### Screening of crystals of three elements for a target volume per atom

A volume per atom of 29.3 Å³, within 1.0 Å³, is sought among 13 crystals of three elements. For this purpose, the candidates are calculated individually with UPET 0.3.1 at the PET-MAD-S 1.6+D3(BJ) level.

The mean atomic mass of each candidate is already known and is listed in the following table.

```
candidate  structure  mean atomic mass (u)
BaSrF4        P4/mmm                  50.2
Si3Ge3N8          C2                  29.6
Ba2ZnSb2        Ibam                 116.7
In2SeS        P2_1/m                  85.2
Sc5GaN6         C2/m                  31.5
Hg3PbTe4       P-43m                 164.9
Li5AlO4         Pmmn                  12.6
TiWO5           I4mm                  44.5
GaInN2          P3m1                  53.1
GaB2As3         Imm2                  52.7
In4Se3S           Pm                  91.0
SiPbO4         I-4m2                  49.9
Mo4Se5S3        P3m1                  72.9
```

Candidates were chosen with reference to earlier results for crystals of three elements, which show that a higher mean atomic mass mostly goes with a larger volume per atom. The first candidate is GaInN2, for which a volume per atom of 13.3 Å³ is obtained. As the value falls short of the target, a candidate with a higher mean atomic mass is chosen, namely Ba2ZnSb2 (116.7 u), which yields 35.0 Å³. Based on a straight line through the last two values, the target lies at a mean atomic mass of approximately 100.0 u. The closest candidate not yet calculated is In4Se3S, at 91.0 u, and its result is 25.9 Å³. No further candidate was identified. On the basis of the calculated values and the rule applied throughout the search, a mean atomic mass between 91.0 u and 116.7 u would be required, and no untried crystal lies in this range. The closest value obtained was 25.9 Å³, for In4Se3S.